Matching a wanted effective electron mass within crystals that contain hafnium

Which of 16 crystals that contain hafnium has an effective electron mass of 0.336 mₑ, within 0.040 mₑ? The effective electron mass is calculated with PBE in CP2K 2026.2, one candidate at a time. Earlier calculations give the following values of band gap for the candidates:

```
candidate                band gap (eV)
HfTi2Pb3O9 (P4mm)                1.717
HfGeO4 (I-4m2)                   2.608
ZrHfS4 (I4_1/a)                  1.050
Sr2ZrHfO6 (P4/mcc)               3.818
Hf2GeN4 (Pm)                     1.265
HfAu2S3 (Cc)                     2.069
Hf2GeO6 (P-3m1)                  1.925
Ba2ZrHf2TiPb2O12 (Fmmm)          2.685
HfO2 (Pbcn)                      4.773
Sr3Hf2SnO9 (Cmmm)                3.456
Hf2As2S (P-3m1)                  0.297
La4Hf3O12 (R-3)                  4.403
Sc2HfPbO6 (P4/mmm)               0.821
ZrHfGe2O8 (P-4m2)                0.882
SrHfAl2O6 (Imm2)                 4.103
CaHfMoO6 (F-43m)                 1.257
```

The choice is guided by earlier results for crystals that contain hafnium: where the band gap is larger, the effective electron mass is mostly larger as well.

The first candidate is HfGeO4, with an effective electron mass of 0.529 mₑ. Too high, hence a smaller band gap. Hf2GeO6, at 1.925 eV, gives 0.789 mₑ. The result for Hf2GeO6 goes the wrong way, showing that band gap is not all that counts. The search continues. Since the value is too high, the search moves to a smaller band gap: Hf2As2S (0.297 eV), giving 0.327 mₑ. The result is within the tolerance, and this crystal is the one sought.